Finding the shear strain between [1-100] and [11-20] that gives Y4Ti3SnO14 (R-3m) a target band gap

At which shear strain between [1-100] and [11-20] does the band gap of Y4Ti3SnO14 (R-3m) reach 3.512 eV, within 0.006 eV? We answer this with r2SCAN calculations in VASP. The available settings are 0, +1.5, +3 and +4.5 %, and no others can be used for a run.

Our first calculation is at +3 %. It gives 3.445 eV. Since the result is too low and one run gives no direction, we add a run at 0 %. It gives 3.509 eV. With this, we are within the tolerance of the target, and no further runs are needed.